For InN (wurtzite), the task is to find the biaxial strain in the (10-10) plane at which the mean nearest-neighbour distance equals 2.168 Å to within 0.001 Å. The runs below are PBE calculations done in VASP. Calculations are available at -3, -2, -1 and 0 % and at no other settings.

A first calculation at 0 % yields 2.184 Å.

To correct a value that is too high, we use the fact that stretching a crystal usually moves its atoms apart. This leads to -2 %, and the run gives 2.169 Å. That is close enough to 2.168 Å, and no further runs are needed.